The study seeks the strain along [010] under uniaxial stress at which Ga2O3 (C2/m) has a minimum direct gap of 1.722 eV, within 0.007 eV. We run PBE in SIESTA 5.4.2 to find it. Runs are available at -1, 0, +1 and +2 % and at no other setting.

The search begins at 0 %, which gives 1.812 eV. This is too high, and one run does not show which way to go, so we try +1 % next. It gives 1.766 eV. The linear estimate from the last two runs points to about +2.0 %, so we run at +2 %, the closest available setting. It yields 1.720 eV. This falls inside the tolerance, and no further run is needed.

The table below lists every run described above, in the order we carry them out.

| strain (%) | minimum direct gap (eV) |
|---|---|
| 0 | 1.812 |
| 1 | 1.766 |
| 2 | 1.720 |